The question here is which of 9 crystals of three elements has a refractive index of 1.86, within 0.02. The refractive index was calculated with PBEsol+D3(BJ) in VASP, for one candidate at a time. We did not relax the structures again. They had already been relaxed with r2SCAN. The following table lists the minimum direct gap of each candidate, taken from earlier calculations.

| candidate | minimum direct gap (eV) |
|---|---|
| Al3InO6 (R-3) | 3.906 |
| SrBi2O6 (P-31m) | 1.613 |
| SiCN2 (Pmn2_1) | 2.268 |
| MgZnO2 (Pmc2_1) | 2.031 |
| SrCa2As2 (P-3m1) | 1.660 |
| MgAl2O4 (spinel) | 5.301 |
| AlCuO2 (P6_3/mmc) | 2.514 |
| Ca2SiO4 (I4/mmm) | 5.043 |
| Al3GaO6 (R-3) | 4.941 |

Among crystals of three elements, a larger minimum direct gap mostly goes with a lower refractive index, according to earlier results. This guides which candidate to try next.

1. For the first candidate, SrCa2As2, the calculation yields a refractive index of 2.73.
2. Too high a value calls for a larger minimum direct gap. The next candidate is MgAl2O4, at 5.301 eV, and it gives 1.75.
3. A straight line through the last two results puts the target at a minimum direct gap of about 4.892 eV. Of the candidates left, Al3GaO6 comes nearest (4.941 eV), and it gives 1.83.
4. The value lies below the target. A crystal with a smaller minimum direct gap is therefore next: Al3InO6, whose minimum direct gap is 3.906 eV. It gives 1.87.

With this result, the crystal is identified after four runs.